**Finding the biaxial strain in the (100) plane that sets the band gap of Ba2TiSnO6 (P4/mmm)**

The goal is a band gap of 3.34 eV for Ba2TiSnO6 (P4/mmm), within 0.01 eV. We vary the biaxial strain in the (100) plane and calculate with HSE06 in the unnamed plane-wave code. The crystal structures were relaxed with PBE beforehand. Calculations are available only at -2.4, -1.6, -0.8 and 0 %.

At 0 %, the result is 3.24 eV. The search began at an end of the available settings. That result falls short of the target. The next candidate is -1.6 %, on the only side left. It yields 3.31 eV. The last two runs suggest, by a straight line, about -2.29 %. The closest setting we can use is -2.4 %. It yields 3.34 eV. It matches the target of 3.34 eV within the tolerance. No further runs are needed.

Below, the runs appear in the order in which they were carried out.

| strain (%) | band gap (eV) |
|---|---|
| 0 | 3.24 |
| -1.6 | 3.31 |
| -2.4 | 3.34 |